We want to find which of 12 films that contain molybdenum has a density of states near the Fermi level of 0.9 states/eV per atom, within 0.1 states/eV per atom. We calculate the density of states near the Fermi level for one candidate at a time with r2SCAN in VASP.

The following table shows the mean nearest-neighbour distance of the candidates, which earlier calculations provide.

| candidate | crystal structure | film | mean nearest-neighbour distance (Å) |
|---|---|---|---|
| TiMoC(100) | I-4m2 | 6.3 Å | 2.0306 |
| MoB2(10-11) | P6/mmm | 6.1 Å | 1.8954 |
| Nb2Mo3(110) | I4/mmm | 4.5 Å | 2.5740 |
| Nb2MoSi6(001) | C222 | 6.5 Å | 2.5536 |
| WMoN2(11-20) | P-6m2 | 4.3 Å | 2.0802 |
| Pt2Mo(001) | Immm | 4.1 Å | 2.7631 |
| MoAsP(010) | Cmc2_1 | 5.7 Å | 2.4036 |
| WMoSi4(010) | Cmmm | 11.7 Å | 2.5414 |
| Ni2MoSi3(11-20) | R3m | 3.7 Å | 2.2576 |
| WMo5(100) | C2/m | 15.4 Å | 2.6365 |
| WMoN(100) | I-4m2 | 8.5 Å | 2.0895 |
| Ti2Mo3(100) | C2/m | 19.0 Å | 2.6259 |

For films that contain molybdenum, earlier results link a larger mean nearest-neighbour distance to a higher density of states near the Fermi level in most cases, and this guides the choice.

We start with Ni2MoSi3(11-20), whose density of states near the Fermi level comes out at 0.6 states/eV per atom.

With the result below the target, we turn to a larger mean nearest-neighbour distance. The candidate Nb2MoSi6(001) has a mean nearest-neighbour distance of 2.5536 Å and gives 0.9 states/eV per atom.

This matches 0.9 states/eV per atom within the tolerance, so the search ends here after two runs.